## The strain along [11-20] under uniaxial stress at which Rh (hcp) reaches a target volume per atom

At which strain along [11-20] under uniaxial stress does the volume per atom of Rh (hcp) come to 14.45 Å³, within 0.01 Å³? I answered this with calculations using GFN1-xTB in tblite. Only 0, +0.8, +1.6 and +2.4 % can be used as settings.

I started at 0 %, which gives 14.38 Å³.
The value so far is too low. Since stretching a crystal usually gives it more volume, I moved to +1.6 %, which gave 14.45 Å³.
The value is within the tolerance, so the search was complete after two runs.